This section searches 12 films that contain aluminium for an ionisation energy of 5.527 eV, with a tolerance of 0.080 eV. The ionisation energy of each candidate is computed in turn with the unnamed plane-wave code at the PBEsol level.

Earlier calculations provide the band gap for all candidates, as listed below.

| candidate | crystal structure | film | band gap (eV) |
|---|---|---|---|
| Al3In2P5(100) | Imm2 | 8.0 Å | 1.45 |
| NaLiAl2Se4(110) | C222_1 | 13.2 Å | 2.39 |
| AlInAs2(11-20) | R3m | 12.5 Å | 0.98 |
| AlN(110) | zinc blende | 12.4 Å | 2.72 |
| AlGa2InSb4(11-20) | R3m | 4.4 Å | 1.09 |
| AlGaIn3Sb5(11-20) | R3m | 4.5 Å | 1.11 |
| AlGaAg2As2I2(100) | C2 | 6.1 Å | 1.15 |
| TaAlO4(001) | C2/m | 18.4 Å | 3.84 |
| ScAlN2(110) | P4/mmm | 19.3 Å | 0.95 |
| Al2GaInSbAs3(010) | Cm | 6.2 Å | 0.19 |
| Sc2AlInN4(010) | Cm | 7.8 Å | 0.51 |
| Ga3AlN4(010) | Cm | 6.3 Å | 2.05 |

The choice was guided by earlier results for films that contain aluminium, in which a larger band gap mostly comes with a higher ionisation energy. The first calculation is for ScAlN2(110) and gives 3.655 eV. The value is below the target, and AlN(110), with a larger band gap of 2.72 eV, is tried next. It gives 5.723 eV. From the last two results, a linear estimate gives roughly 2.55 eV for the band gap. The candidate left that comes nearest is NaLiAl2Se4(110) (2.39 eV). It gives 5.499 eV. Since the result agrees with 5.527 eV, this crystal is the one that was looked for.